## Searching films with (001) faces that contain oxygen for one with the wanted ionisation energy

To find which of 12 films with (001) faces that contain oxygen has an ionisation energy within 0.100 eV of 3.874 eV, I calculated the candidates in turn with PBEsol, using Quantum ESPRESSO. For each candidate, the mean nearest-neighbour distance is known from calculations done before:

```
candidate     crystal structure    film  mean nearest-neighbour distance (Å)
Al2O3(001)                 C2/m  21.9 Å                               1.7798
GeO2(001)                rutile   7.2 Å                               1.8317
LiNbO3(001)                C2/c   4.9 Å                               1.8520
RhO2(001)                rutile   6.2 Å                               1.8828
SnSO(001)                 P2_13   5.7 Å                               2.1661
CdSe2O5(001)               C2/c   5.2 Å                               1.7641
NaBrO3(001)               P2_13   6.7 Å                               1.8195
Sc2SnO5(001)               Cmcm   5.2 Å                               1.9459
SiO2(001)                rutile   8.0 Å                               1.6953
YVO4(001)                I4_1/a   5.6 Å                               1.7962
ZnSiO3(001)                C2/m  16.6 Å                               1.7683
Ba2PbO4(001)             I4/mmm   6.6 Å                               2.3459
```

Earlier results for films with (001) faces that contain oxygen show that those with a larger mean nearest-neighbour distance mostly have a lower ionisation energy, so I used that to guide my choice.

I began with Al2O3(001) and found an ionisation energy of 6.626 eV. Too high. Next I took SnSO(001), whose mean nearest-neighbour distance is larger (2.1661 Å), and got 6.000 eV. The result exceeded the target, and a candidate with a larger mean nearest-neighbour distance was chosen, Ba2PbO4(001) at 2.3459 Å. This gave 3.804 eV. So this one fits, and I did not need to look further.